Selection of a crystal with a specified longitudinal speed of sound from crystals of space group P6_3/mmc

Among 10 crystals of space group P6_3/mmc, one with a longitudinal speed of sound of 6.30 km/s, within 0.10 km/s, was sought. The longitudinal speed of sound was calculated for one candidate at a time with Quantum ESPRESSO at the PBEsol level.

Known values of the mean atomic mass for the candidates are listed as follows.

| candidate | mean atomic mass (u) |
|---|---|
| Na3Sb | 47.68 |
| KNbO2 | 41.00 |
| YScO3 | 36.37 |
| KNbS2 | 49.03 |
| NaNbS2 | 45.00 |
| LiNbS2 | 40.99 |
| Pt | 195.08 |
| CaMoN2 | 41.01 |
| Cu | 63.55 |
| GaCuO2 | 41.32 |

Earlier results for crystals of space group P6_3/mmc show that those with a higher mean atomic mass mostly have a lower longitudinal speed of sound. This is used to guide the choice of candidates.

The calculations began with YScO3, whose longitudinal speed of sound came out as 7.57 km/s.

The value exceeds the target. Accordingly, KNbS2, whose mean atomic mass is higher at 49.03 u, was calculated next and yielded 5.91 km/s.

A linear estimate from the last two results indicated a mean atomic mass of about 46.06 u. The nearest remaining candidate, NaNbS2 (45.00 u), yielded 5.99 km/s.

The value falls short of the target. Accordingly, LiNbS2, whose mean atomic mass is lower at 40.99 u, was calculated next and yielded 6.22 km/s.

This crystal meets the tolerance and is recorded as the result of the search, which required four runs.